## Screening crystals that contain carbon for a prescribed shear modulus

To identify which of 10 crystals that contain carbon has a shear modulus of 155.04 GPa within 5.00 GPa, we compute the shear modulus of individual candidates sequentially with PET-MAD-S 1.6 in UPET 0.3.1. The formation energy of each candidate, known from earlier calculations, is listed below.

```json
[
  {"candidate": "BeGeTeC (I2_12_12_1)", "formation energy (eV/atom)": 0.38},
  {"candidate": "ZrHfCN (Pm)", "formation energy (eV/atom)": -1.59},
  {"candidate": "ZnCN2 (R-3m)", "formation energy (eV/atom)": -0.17},
  {"candidate": "TiVC2 (P4/mmm)", "formation energy (eV/atom)": -0.80},
  {"candidate": "Ta3Nb2C5 (C2/m)", "formation energy (eV/atom)": -0.72},
  {"candidate": "TiMo3CN3 (P3m1)", "formation energy (eV/atom)": -0.74},
  {"candidate": "Si7Ge2Sn3C2 (Cm)", "formation energy (eV/atom)": 0.33},
  {"candidate": "Ti2GeSnC2 (P3m1)", "formation energy (eV/atom)": 0.12},
  {"candidate": "MgZn3C4N8 (R-3m)", "formation energy (eV/atom)": -0.33},
  {"candidate": "NbSiC2 (Pm)", "formation energy (eV/atom)": -0.04}
]
```

The choice of the next candidate is informed by earlier results for crystals that contain carbon, in which the shear modulus tends to be lower where the formation energy is higher.

For the first candidate, Ta3Nb2C5, the calculation yields 125.74 GPa.

The value lies below the target. The next candidate, TiVC2, has a lower formation energy of -0.80 eV/atom and gives 168.34 GPa.

This result is too high, so a crystal with a higher formation energy is chosen next: TiMo3CN3, with a formation energy of -0.74 eV/atom. It gives 156.85 GPa.

This crystal is therefore the one sought, and the search ends after three runs.